11 crystals that contain lithium are candidates. Goal: effective hole mass 1.65 mₑ within 0.08 mₑ. The effective hole mass of each is computed in turn with WC in GPAW 26.7.0. The calculations use structures relaxed earlier with PBEsol.

Minimum direct gap from earlier calculations, by candidate:

```json
[
  {"candidate": "Li4Ti2SiSnO10", "structure": "P-4m2", "minimum direct gap (eV)": 3.37},
  {"candidate": "LiIn2AgTe4", "structure": "I-4", "minimum direct gap (eV)": 0.79},
  {"candidate": "LiTa2AuO6", "structure": "R3", "minimum direct gap (eV)": 1.66},
  {"candidate": "LiIn2AgSe4", "structure": "I-4", "minimum direct gap (eV)": 0.75},
  {"candidate": "LiIn2AgS4", "structure": "I-4", "minimum direct gap (eV)": 1.22},
  {"candidate": "LiIn3P2Te2", "structure": "P-4m2", "minimum direct gap (eV)": 0.70},
  {"candidate": "LiNO3", "structure": "R-3c", "minimum direct gap (eV)": 3.42},
  {"candidate": "Li2O", "structure": "Pn-3m", "minimum direct gap (eV)": 3.14},
  {"candidate": "Li4Ti2SiGeO10", "structure": "P-4m2", "minimum direct gap (eV)": 3.76},
  {"candidate": "Li4Ti2SiPbO10", "structure": "P-4m2", "minimum direct gap (eV)": 2.00},
  {"candidate": "NaLiTa2O6", "structure": "R3", "minimum direct gap (eV)": 3.33}
]
```

Earlier results for crystals that contain lithium show that those with a larger minimum direct gap mostly have a larger effective hole mass. This guides the choice of candidates. LiIn2AgSe4 is calculated first: 0.29 mₑ. The value is too low. Li4Ti2SiPbO10, with a larger minimum direct gap of 2.00 eV, comes next and gives 1.62 mₑ. This crystal matches the target of 1.65 mₑ. The search ends after two runs.